**Crystals that contain magnesium screened for a prescribed transverse speed of sound**

The aim is to identify which of 10 crystals that contain magnesium has a transverse speed of sound of 3.124 km/s within 0.050 km/s. Candidates are calculated one after another with PBE in VASP. The candidates are listed below together with their mean atomic mass, which is known beforehand.

| candidate | mean atomic mass (u) |
|---|---|
| MgCo2O4 (Pmmn) | 29.45 |
| Mg2Zn2TeSe3 (Fmm2) | 67.99 |
| Mg4Te2SeS (P3m1) | 57.93 |
| MgHf2O5 (Cmcm) | 57.66 |
| Mg3Se2S (Imm2) | 43.82 |
| Mg2ZnCdTe2Se2 (Cmm2) | 79.94 |
| MgS (wurtzite) | 28.18 |
| La2MgZn (P4/mmm) | 91.88 |
| MgCl2 (I-42d) | 31.74 |
| MgZnO2 (Cm) | 30.42 |

For crystals that contain magnesium, it is known from earlier results that a higher mean atomic mass is mostly accompanied by a lower transverse speed of sound. This trend is used to select the next candidate.

The search starts with La2MgZn, which gives 2.054 km/s.

The last result falls short of the target. A candidate with a lower mean atomic mass is therefore calculated: MgHf2O5 (57.66 u), which yields 3.030 km/s.

A lower mean atomic mass is sought in the next candidate because the last result lies below the target. This leads to Mg3Se2S, with 43.82 u, which gives 2.474 km/s.

The calculation of Mg3Se2S does not follow the rule of thumb, as the result moved away from the target. Other factors besides the mean atomic mass are thus involved, and the search continues. A lower mean atomic mass is sought in the next candidate because the last result lies below the target. This leads to MgS, with 28.18 u, which gives 3.103 km/s.

With this result inside the tolerance, the crystal is identified as the one sought, after four runs.